Search for a given band gap among crystals of three elements

The aim is to identify, among 10 crystals of three elements, a crystal whose band gap is 0.725 eV within 0.070 eV. Calculations with LDA in GPAW 26.7.0 are performed on one candidate at a time.

The table below lists the mean nearest-neighbour distance of every candidate, taken from earlier calculations.

```json
[
  {"candidate": "Si3Ge2C", "structure": "I-4m2", "mean nearest-neighbour distance (Å)": 2.1738},
  {"candidate": "LiMgN", "structure": "half-Heusler", "mean nearest-neighbour distance (Å)": 2.1271},
  {"candidate": "SiGe3C4", "structure": "P-43m", "mean nearest-neighbour distance (Å)": 1.9182},
  {"candidate": "WMoSe4", "structure": "P-6m2", "mean nearest-neighbour distance (Å)": 2.5043},
  {"candidate": "InHgS", "structure": "P4/mmm", "mean nearest-neighbour distance (Å)": 2.6902},
  {"candidate": "MgZnO2", "structure": "P3m1", "mean nearest-neighbour distance (Å)": 1.9433},
  {"candidate": "ZrHfGe2", "structure": "P4/mmm", "mean nearest-neighbour distance (Å)": 2.6713},
  {"candidate": "CaAl2Si2", "structure": "P-3m1", "mean nearest-neighbour distance (Å)": 2.5799},
  {"candidate": "TiNbAl6", "structure": "C2/m", "mean nearest-neighbour distance (Å)": 2.6714},
  {"candidate": "GeSnO2", "structure": "P4mm", "mean nearest-neighbour distance (Å)": 2.0929}
]
```

Among crystals of three elements, previous calculations indicate that a larger mean nearest-neighbour distance generally accompanies a smaller band gap. The search is directed accordingly.

1. The initial candidate, SiGe3C4, gives a value of 1.708 eV.
2. Because this value is above the target, the next calculation concerns LiMgN, whose mean nearest-neighbour distance is larger, at 2.1271 Å. It returns 2.454 eV.
3. Against the expectation from the rule of thumb, LiMgN gives a value further from the target. The mean nearest-neighbour distance is therefore not the sole factor, and the search proceeds. Since the value exceeds the target, the search turns to a crystal with a larger mean nearest-neighbour distance, namely InHgS (2.6902 Å). The result is 0.000 eV.
4. Joining the last two results by a straight line indicates a mean nearest-neighbour distance of roughly 2.5238 Å for the target. The nearest remaining candidate is WMoSe4 (2.5043 Å), which gives 0.752 eV.

The result matches the target of 0.725 eV, so this crystal is the one sought, found after four runs.